This search looks for the biaxial strain in the (100) plane at which the band gap of HfSeS (P2/m) comes to 0.60 eV, within 0.02 eV. Each run uses rev-vdW-DF2 in CP2K. Only the values -1.5, 0, +1.5 and +3 % can be sampled in the calculations.

We start at 0 %. The result is 0.49 eV.

This is too low. One run does not show which way to go, so a second run is made at +3 %. It gives 0.64 eV.

A straight line through the last two runs reaches the target at about +2.2 %. The nearest available setting is +1.5 %, which gives 0.60 eV.

This is within the tolerance of the target. The search ends here.